Progress on adjusting pressure to bring the density of NiAgAsCl (R3m) to a target value

For NiAgAsCl (R3m), the task is to tune the pressure until the density is 7.0 g/cm³, within 0.1 g/cm³. Each setting is calculated with PET-OMAD-S in UPET 0.3.1. Only the settings 0, 5, 10 and 20 GPa are available for runs.

The search begins at 0 GPa, with a result of 6.7 g/cm³. Our current value was too low. Physics helps here: pressure raises the density. That fixes the side of the next setting, 10 GPa, and the run there gave 7.4 g/cm³. Taking a straight line through the last two runs, we expect the target near 4.3 GPa. The run at 5 GPa, the nearest setting available, gives 7.1 g/cm³. That meets the target of 7.0 g/cm³ within the tolerance, which ends the search after three runs.